### Finding a target transverse speed of sound among crystals with the Heusler structure

This memo tracks a search through 12 crystals with the Heusler structure for a transverse speed of sound of 3.1 km/s, within 0.1 km/s. Each candidate is run separately with PBE in VASP.

Earlier calculations give the following volume per atom for each candidate.

| candidate | volume per atom (Å³) |
|---|---|
| YZn2Cu | 17.5 |
| LiMg2Pt | 16.6 |
| LiMgPd2 | 14.8 |
| TiCo2Sn | 14.1 |
| LiIn2Ru | 17.3 |
| Al2FeCo | 11.7 |
| Zn2RhRu | 13.9 |
| TaAlFe2 | 12.9 |
| Al2CoIr | 12.8 |
| NbAlRu2 | 14.8 |
| FeRu2Sn | 15.0 |
| LiRu2W | 13.8 |

Within crystals with the Heusler structure, the transverse speed of sound is mostly lower when the volume per atom is larger, based on earlier results. We lean on that here. Starting with TaAlFe2, we get a transverse speed of sound of 3.7 km/s. The result is above target, so a larger volume per atom is called for. TiCo2Sn has 14.1 Å³ and comes out at 3.0 km/s. So this is the one, and the search ends here.